# Locating a target minimum direct gap for Si3GeO8 (P-4) by scanning the strain along [100] under uniaxial stress

For Si3GeO8 (P-4), the strain along [100] under uniaxial stress giving a minimum direct gap of 8.876 eV within 0.004 eV is sought through GLLB-SC calculations in GPAW. Before the present calculations, each structure was relaxed with PBEsol. Within this study, simulations are restricted to 0, +1, +2 and +3 %.

We start at +3 % and obtain 8.821 eV. An initial calculation at the limit of the range gave a value below the target. Only settings in one direction are therefore left, and +2 % follows with 8.851 eV. The linear estimate from the last two runs is about +1.2 %. At +1 %, nearest to it, the result is 8.877 eV. This value is within the tolerance, and the search stops here after three runs.